### Thickness of a film with (100) faces as a control on the electron affinity of GaAlN2 (Pmn2_1)

At which thickness of a film with (100) faces would the electron affinity of GaAlN2 (Pmn2_1) come to 3.649 eV, within 0.010 eV? We answered this with PBE runs in VASP. The available runs covered 4.8, 6.3, 7.9 and 9.5 Å and no other settings.

A first run at 4.8 Å gave 3.910 eV.

With the first run at one end of the range and its value too high, the remaining settings all lay on one side. We ran 6.3 Å next and obtained 3.643 eV. That result lay close enough to the target of 3.649 eV, so no further runs were made.